# Volume per atom of V2GaN (P6_3/mmc) as a function of strain along [0001] under uniaxial stress

We want the strain along [0001] under uniaxial stress at which V2GaN (P6_3/mmc) has a volume per atom of 11.84 Å³, to within 0.01 Å³. The runs below use PBE in VASP. Keep in mind that the calculations are available at -2, -1, 0, +1 and +2 % and at no other settings.

A first calculation at 0 % returns 11.81 Å³. The current value is too low, and stretching a crystal usually gives it more volume. This points to +2 % as the next setting. The run gives 11.87 Å³.

A straight line through the last two runs reaches the target at about +1.0 %. The nearest available setting is +1 %, which gives 11.84 Å³. This falls inside the tolerance, so no further runs are needed. In total the search took three runs.